We want the share of Cd replaced by Zn that brings the volume per atom of CdTe (zinc blende) to 28.3 Å³, give or take 0.3 Å³. Calculations with Stillinger-Weber, run in LAMMPS, are used to find it. For reference, the available settings are 0, 25, 50, 75 and 100 %, and no others.

We begin at 75 %, which gives 29.7 Å³. Too high so far. A second run at 25 % is needed to see which way to move. Result: 32.5 Å³. On a straight line through the last two results, the target would lie at about 100 %. The nearest setting to hand is 100 %. It gives 28.4 Å³. This meets the target of 28.3 Å³ to within the tolerance, and the search ends.

The runs above are tabulated here in the sequence they were done.

\begin{tabular}{lr}
\hline
share replaced (\%) & volume per atom (Å³) \\
\hline
75 & 29.7 \\
25 & 32.5 \\
100 & 28.4 \\
\hline
\end{tabular}